### Screening of crystals that contain bromine for a prescribed band gap

This search determines which of 11 crystals that contain bromine reaches a band gap of 1.65 eV within 0.06 eV. The band gap is obtained with LDA in VASP, for one candidate per run.

The candidates and their formation energy, as obtained in earlier calculations:

| candidate | formation energy (eV/atom) |
|---|---|
| RbNaPb2Br6 (P4/mmm) | -1.295 |
| Ca4SiI2Br2 (P-42m) | -1.303 |
| CsPbBr3 (Amm2) | -1.534 |
| Ca4SiI3Br (P-43m) | -1.219 |
| La2BrNF2 (P-6m2) | -2.990 |
| TiBrCl (P4/nmm) | -1.195 |
| Rb2TeBr6 (Fm-3m) | -1.347 |
| CsPbHBr2 (P4/mmm) | -1.018 |
| Mg4GeBr4 (P-43m) | -0.923 |
| Sc2BrNF2 (P-6m2) | -2.837 |
| Y2BrNF2 (P-6m2) | -3.026 |

Earlier results for crystals that contain bromine show that those with a higher formation energy mostly have a smaller band gap. This guides the choice of candidates. The first candidate is CsPbHBr2. Its band gap is 0.00 eV. The value is too low. Sc2BrNF2, with its lower formation energy of -2.837 eV/atom, is calculated next and yields 1.63 eV. The value lies within the tolerance around the target of 1.65 eV, so this crystal is the one sought.